Goal: pick, from 9 crystals that contain titanium, a crystal with an elastic constant C33 of 421.7 GPa within 7.0 GPa. The elastic constant C33 comes from PET-MAD-S 1.6 runs in UPET 0.3.1, one candidate at a time. The table below lists the formation energy of each candidate from earlier calculations.

| candidate | structure | formation energy (eV/atom) |
|---|---|---|
| TiSi2C3 | P6_3mc | -0.2601 |
| BaLu2Ti | P-6m2 | 0.3292 |
| TiTa2Si2 | P4/mbm | -0.7183 |
| Ti2Al10W3Mo | P4mm | -0.2064 |
| TiMo2 | I4/mmm | -0.1802 |
| TiMoN | I-4m2 | -0.9612 |
| Ti3TaAl2N2 | P3m1 | -1.1754 |
| TiTa2CN2 | P-6m2 | -1.1598 |
| HfTi4CN4 | R3m | -1.8076 |

Within crystals that contain titanium, a higher formation energy mostly means a lower elastic constant C33, as earlier results show. This trend steers the selection.

1. First, TiMoN yields 255.8 GPa.
2. To raise the value, we pick a crystal with a lower formation energy, HfTi4CN4 at -1.8076 eV/atom. It gives 424.0 GPa.

That value meets the target, which identifies this crystal and ends the search.